### Matching a prescribed mean nearest-neighbour distance within a set of crystals of space group P3m1

Using GPAW 26.7.0 with LDA, mean nearest-neighbour distance is calculated candidate by candidate to find which of 8 crystals of space group P3m1 reaches 2.5188 Å within 0.0200 Å. For every candidate, mean atomic mass is known in advance:

| candidate | mean atomic mass (u) |
|---|---|
| AlGa2InSb4 | 96.0 |
| ScCoTeSe | 77.6 |
| B2SbN | 39.3 |
| LaScO3 | 46.4 |
| AlGaPN | 35.4 |
| HfSi7C8 | 29.4 |
| CoCuPdSn | 86.9 |
| Mg3SeS2 | 36.0 |

Among crystals of space group P3m1, a higher mean atomic mass has mostly gone with a larger mean nearest-neighbour distance in earlier results. The choice of candidates follows this trend. The first candidate, AlGa2InSb4, gives a mean nearest-neighbour distance of 2.6476 Å. A lower mean atomic mass is needed, and ScCoTeSe (77.6 u) is calculated next, returning 2.5166 Å. The result matches the target of 2.5188 Å, so this crystal is the one sought.